The question here is at which shear strain between [010] and [100] the effective electron mass of Ge3SnTeSe3 (Pm) reaches 0.250 mₑ, within 0.001 mₑ. I answer it with calculations using GLLB-SC in GPAW. Structural relaxation was done beforehand with r2SCAN+rVV10. For reference, the settings that can be run are 0, +1.12, +2.25 and +3.38 %. Values in between cannot be computed directly.

The first run, at 0 %, gives 0.465 mₑ. The value from the first run, taken at an end of the range, was too high. The settings left to try all lie on the same side of it. Of these, +1.12 % is next, with a result of 0.443 mₑ. The last step went the right way but not far enough, so the next run is at +3.38 %. It gives 0.250 mₑ. The target of 0.250 mₑ is now met within the tolerance, so the search ends after three runs.

Below is the full list of these runs, in the order in which they were run.

\begin{tabular}{lr}
\hline
strain (\%) & electron mass (mₑ) \\
\hline
0 & 0.465 \\
1.12 & 0.443 \\
3.38 & 0.250 \\
\hline
\end{tabular}